### Which of the films with (001) faces that contain oxygen has the wanted ionisation energy

This search goes through 10 films with (001) faces that contain oxygen for an ionisation energy of 5.209 eV, within 0.090 eV. PBE+D3(BJ) calculations in VASP treat one candidate at a time. Before these calculations, each structure was relaxed with PBE. Known values of the band gap, from earlier calculations:

```
candidate       crystal structure                    film  band gap (eV)
BaMgAg2O4(001)                  –  9 Å, Mg at the surface          0.553
LiInO2(001)              I4_1/amd                   9.5 Å          1.051
ZnO(001)                rock salt                  10.8 Å          0.664
LiAlO2(001)              P4_12_12                   6.3 Å          3.830
AlInO3(001)                  C2/m                  17.6 Å          0.956
SiGeO4(001)                  P2_1                  21.4 Å          2.538
GeSnO4(001)                  P2/c                   7.6 Å          0.825
SiO2(001)                  rutile                   4.0 Å          1.929
BaAgO2(001)                     –  9 Å, Ba at the surface          0.873
MgSiO3(001)                  C2/m                  11.1 Å          2.553
```

In earlier results for films with (001) faces that contain oxygen, band gap and ionisation energy mostly rise together. A candidate with a larger band gap is therefore expected to have a higher ionisation energy.

First: SiO2(001). Result: 7.013 eV.

The last result is too high. A smaller band gap points to BaMgAg2O4(001) (0.553 eV), which gives 5.089 eV.

A linear estimate from the last two results gives a band gap of about 0.639 eV. The closest remaining candidate is ZnO(001), with 0.664 eV. It gives 5.164 eV.

This crystal meets the target of 5.209 eV, and the search ends after three runs.